**Picking a crystal from crystals that contain carbon by its density**

I looked for a crystal among 11 crystals that contain carbon with a density of 10.1 g/cm³, give or take 0.3 g/cm³. Each candidate was calculated in turn with r2SCAN in VASP. I had the mean atomic mass for every candidate beforehand. Here it is:

| candidate | mean atomic mass (u) |
|---|---|
| Ta2CN (P4/mmm) | 97 |
| ScH3C3O6 (R3m) | 14 |
| Ta6AlSiC4 (P-6m2) | 99 |
| Hf2Mo2CN3 (R-3m) | 75 |
| TiWMoC2 (R3m) | 70 |
| SiSn2C (Pmn2_1) | 69 |
| Ta2Mo2CN (P2/m) | 97 |
| CrW2MoC4 (Cm) | 70 |
| Si5GePbC5 (Cm) | 40 |
| TaNb5C3N3 (P-62m) | 60 |
| W2MoSi3C3 (I4mm) | 65 |

For crystals that contain carbon, earlier results point to a pattern: a higher mean atomic mass usually comes with a higher density. That is what I went by here. I began with Hf2Mo2CN3 and got 11.4 g/cm³. Above the target, so I went to a lower mean atomic mass. SiSn2C (69 u) gives 6.1 g/cm³. Since the result is below the target, I picked TiWMoC2, with a higher mean atomic mass of 70 u. Its result is 10.0 g/cm³. That is close enough to 10.1 g/cm³, so the search ends with this crystal.